## Finding a crystal with a target effective electron mass among crystals that contain selenium

We have 11 crystals that contain selenium and want one with an effective electron mass of 0.187 mₑ, give or take 0.020 mₑ. Each candidate gets its own optB88-vdW calculation in CP2K. We take the structures as relaxed with PBE+D3(BJ) and do not relax them again. Each candidate's minimum direct gap comes from earlier calculations and appears in the table below.

| candidate | minimum direct gap (eV) |
|---|---|
| ScInSe3 (P3m1) | 0.96 |
| Hf3Se2S4 (P-3m1) | 1.35 |
| In4SeS3 (P3m1) | 0.55 |
| WMoTe2Se2 (P3m1) | 1.19 |
| Mo4SeS7 (P3m1) | 1.22 |
| W2TeSe3 (P2_1/m) | 1.04 |
| Bi2SeO5 (Aem2) | 2.84 |
| In6TeSe4S (Cm) | 0.74 |
| Hf2Se3S (P3m1) | 1.29 |
| Sn3SeS5 (P3m1) | 1.13 |
| Mo4Se7S (P3m1) | 0.97 |

Among crystals that contain selenium, a larger minimum direct gap mostly goes with a larger effective electron mass, according to earlier results. The search uses this to pick its next candidate. We begin with WMoTe2Se2, which gives 0.477 mₑ. To bring the value down, we try In4SeS3, with a minimum direct gap of 0.55 eV, which is smaller. It returns 0.109 mₑ. On a straight line, the target sits at a minimum direct gap around 0.69 eV. We pick In6TeSe4S, whose minimum direct gap of 0.74 eV comes closest, and obtain 0.189 mₑ. That matches the target of 0.187 mₑ, and the search ends after three runs.